Which of 13 films with (100) faces has a work function of 5.327 eV, within 0.090 eV? We calculate the work function for one candidate at a time with PBEsol in the unnamed plane-wave code.

Earlier calculations provide the following values of the mean nearest-neighbour distance for the candidates.

| candidate | crystal structure | film | mean nearest-neighbour distance (Å) |
|---|---|---|---|
| Ni3Sn(100) | Pmmn | 4.2 Å | 2.4845 |
| Cu5Ir(100) | C2/m | 12.5 Å | 2.5210 |
| Zn3Ru(100) | – | 7 Å, Zn at the surface | 2.5429 |
| VWN2(100) | Imm2 | 8.4 Å | 2.0419 |
| Na2ZrSn(100) | – | 10 Å, Zr at the surface | 3.1199 |
| VO2(100) | rutile | 4.5 Å | 1.7863 |
| La3Sc(100) | Imm2 | 5.4 Å | 3.3045 |
| Mn3Co3Br2F10(100) | – | 10 Å, Br at the surface | 2.0930 |
| BaCuAgGe2(100) | – | 9 Å, Cu at the surface | 2.6582 |
| FeSe2(100) | Pnnm | 16.5 Å | 2.2863 |
| HfNi2Si2(100) | I4/mmm | 7.4 Å | 2.3344 |
| La3Pb7(100) | Cmmm | 4.8 Å | 3.2562 |
| MnFe2Co3Ni(100) | – | 10 Å, Mn at the surface | 2.4374 |

The choice follows a trend in earlier results for films with (100) faces: where the mean nearest-neighbour distance is larger, the work function is mostly smaller. The search begins with HfNi2Si2(100). Its work function comes out at 4.745 eV. Too low, so we turn to VWN2(100), whose mean nearest-neighbour distance of 2.0419 Å is smaller. It gives 4.513 eV. With VWN2(100), the result moves the wrong way despite the rule of thumb. Other factors besides the mean nearest-neighbour distance matter, and the search goes on. To bring the result up toward the target, we choose a smaller mean nearest-neighbour distance: VO2(100) with 1.7863 Å, giving 5.393 eV. The search therefore ends with this crystal as the one sought.